The target is a maximum zone-centre phonon frequency without LO shift of 179 cm⁻¹, within 20 cm⁻¹. There are 12 crystals that contain zirconium to choose from. Candidates are calculated one by one, using PET-OMat-S in UPET.

Each candidate's mean nearest-neighbour distance comes from an earlier calculation. The table gathers these values.

| candidate | structure | mean nearest-neighbour distance (Å) |
|---|---|---|
| Zr4HfN5 | I4/m | 2.271 |
| Zr2WSi2 | P4/mbm | 2.570 |
| ZrTaNb4N6 | C2/m | 2.210 |
| Cs2ZrFe3F12 | R-3m | 2.158 |
| ZrMoH | Amm2 | 2.031 |
| ZrTa2Nb2WN6 | P-6 | 2.088 |
| BaSc2Zr | P-6m2 | 3.216 |
| ZrWSe4 | P4/mmm | 2.758 |
| CaZrSi2Pb2 | Imm2 | 2.839 |
| ZrVN2 | Pmm2 | 2.155 |
| Zr3Nb3SnSb | R3 | 2.811 |
| SrZrPt4 | F-43m | 2.870 |

The choice is guided by earlier results. In crystals that contain zirconium, the mean nearest-neighbour distance and the maximum zone-centre phonon frequency without LO shift mostly move in opposite directions. A larger mean nearest-neighbour distance points to a lower maximum zone-centre phonon frequency without LO shift.

The first candidate is ZrTaNb4N6. Its maximum zone-centre phonon frequency without LO shift comes out at 587 cm⁻¹.

That is too high. So the next crystal should have a larger mean nearest-neighbour distance. The choice is Zr2WSi2, with a mean nearest-neighbour distance of 2.570 Å. It gives 435 cm⁻¹.

A straight line through the last two results puts the target at a mean nearest-neighbour distance of about 3.176 Å. Among the crystals left, BaSc2Zr comes nearest, at 3.216 Å. It gives 190 cm⁻¹.

The search ends here. This crystal is the one sought.